The aim here is a maximum atomic spin moment of 0.275 μB for VAlC2 (P3m1), accurate to 0.007 μB, and the setting to vary is the strain along [0001] under uniaxial stress. All runs use PBEsol in VASP 6.6.1. We should keep in mind that runs can only be made at the following settings: -2, -1, 0, +1 and +2 %.

Starting at 0 %, we find 0.244 μB.
That is too low, and from one run we cannot tell which way to go. So we try -2 % as well, which gives 0.306 μB.
A linear estimate from the last two runs puts the target at roughly -1.0 %. The nearest setting is -1 %, which gives 0.277 μB.
That meets the tolerance, and we can stop after three runs.